# Setting the share of Se replaced by Te for a target lattice parameter b in HfTaSe2S2 (single layer)

For HfTaSe2S2 (single layer), the goal is a lattice parameter b of 6.18 Å, with a tolerance of 0.01 Å. The setting to vary is the share of Se replaced by Te, and each run is a PBE calculation in GPAW 26.7.0. The available runs cover 0, 25, 50, 75 and 100 % and nothing in between.

Starting from 100 %, the calculation gives 6.33 Å.

The search began at one boundary of the settings, where the value proved too high. Moving to the only side left, it tries 50 % and finds 6.25 Å.

A straight line through the last two runs reaches the target at about 6 %. The nearest available setting is 0 %, which gives 6.18 Å.

This result falls inside the tolerance, and the search stops here.